Searching crystals of space group R-3m that contain platinum for a target net spin moment per atom

Which of these 8 crystals of space group R-3m that contain platinum has a net spin moment per atom of 0.615 μB, give or take 0.060 μB? We go through them one by one, computing the net spin moment per atom with PBE in SIESTA.

Each candidate's density of states near the Fermi level is already known from earlier calculations, and the table below lists them:

\begin{tabular}{lr}
\hline
candidate & DOS within 0.2 eV of the Fermi level (states/eV per atom) \\
\hline
Co2PtRh & 1.2 \\
FeNi4Pt2 & 1.4 \\
CoPt & 1.1 \\
Mn3Fe5Pt2 & 1.4 \\
Fe5Ni3Pt2 & 1.4 \\
Fe5Co3Pt2 & 1.2 \\
Ni4Pt & 1.7 \\
Ni3Pt & 1.6 \\
\hline
\end{tabular}

What guides the choice is a trend in earlier results for crystals of space group R-3m that contain platinum: where the density of states near the Fermi level is higher, the net spin moment per atom is mostly smaller. First up is Fe5Ni3Pt2, which gives 1.781 μB. The value lies above the target. A crystal with a higher density of states near the Fermi level should help, so Ni4Pt (1.7 states/eV per atom) is next, giving 0.623 μB. This is the one we wanted, and the search ends after two runs.